Using SIESTA with PBEsol, we search for the pressure that brings the volume per atom of Ti8CN3 (P2/m) to 12.162 Å³ within 0.030 Å³. Calculations are available only at 0, 3, 6, 9 and 12 GPa.

Starting from 6 GPa, the calculation gives 11.997 Å³. 3 GPa is chosen next because the value is too low and pressure lowers the volume per atom. This run gives 12.152 Å³. The search is complete after two runs, since this value matches the target within the tolerance.